# Screening crystals that contain iodine for a target net spin moment per atom

The search covers 10 crystals that contain iodine, with a target net spin moment per atom of 0.48 μB and a tolerance of 0.05 μB. The net spin moment per atom of one candidate at a time is calculated with PBEsol in the unnamed code. The mean nearest-neighbour distance of each candidate is known from earlier calculations and is listed below.

| candidate | mean nearest-neighbour distance (Å) |
|---|---|
| PrBi2IO4 (P4/mmm) | 2.44 |
| VCuHI2 (P2/m) | 2.36 |
| VNiI2F (P2/m) | 2.34 |
| Gd2I2NCl (P-4m2) | 2.86 |
| VCuI2F (P2/m) | 2.40 |
| CaTiAsI (Pmm2) | 2.65 |
| LiVI2F (P2/m) | 2.50 |
| VCr2As2I2 (C2/m) | 2.55 |
| Na3CrI6 (P-31c) | 2.85 |
| Cr5P4I4 (P3m1) | 2.45 |

Earlier results for crystals that contain iodine show that a larger mean nearest-neighbour distance mostly comes with a larger net spin moment per atom. This trend guides the choice of candidates.

For Gd2I2NCl, the first candidate, the net spin moment per atom comes out as 2.33 μB.

The value lies above the target, so VCuI2F, whose mean nearest-neighbour distance is smaller at 2.40 Å, is calculated next. It gives 0.00 μB.

A linear estimate based on the last two results points to a mean nearest-neighbour distance of about 2.49 Å, and LiVI2F, the nearest remaining candidate at 2.50 Å, yields 0.00 μB.

With the result too low, the search turns to a larger mean nearest-neighbour distance. CaTiAsI, with 2.65 Å, gives 0.50 μB.

The result agrees with the target of 0.48 μB within the tolerance. The search ends with this crystal.